Uniaxial stress of TaAl2Pt (Pmc2_1) as a function of strain along [001] under uniaxial stress

PBEsol calculations with VASP 6.6.1 locate the strain along [001] under uniaxial stress giving TaAl2Pt (Pmc2_1) a uniaxial stress of 1.29 GPa (tolerance 0.30 GPa). The accessible settings are restricted to -2, -1, +1 and +2 %.

Starting at +2 % gives 2.62 GPa.
The current value is too high, and more stretching needs more tensile stress. The search therefore moves to +1 %, with 1.35 GPa.
The result lies within tolerance, so the search stops after two runs.